**The share of Ta replaced by Nb at which Ta3N5 (Cmcm) reaches the wanted formation energy**

Our aim was to tune the share of Ta replaced by Nb until the formation energy of Ta3N5 (Cmcm) came within 0.007 eV/atom of -1.170 eV/atom. All runs were done in VASP with PBEsol. The calculations could be done at 0, 33.3, 66.7, 83.3 and 100 % only.

The run at 33.3 % comes out at -1.125 eV/atom. This is too high, and one run cannot tell us which way to go, so we tried 0 % next. It gives -1.174 eV/atom. This is close enough to -1.170 eV/atom, and we are done after two runs.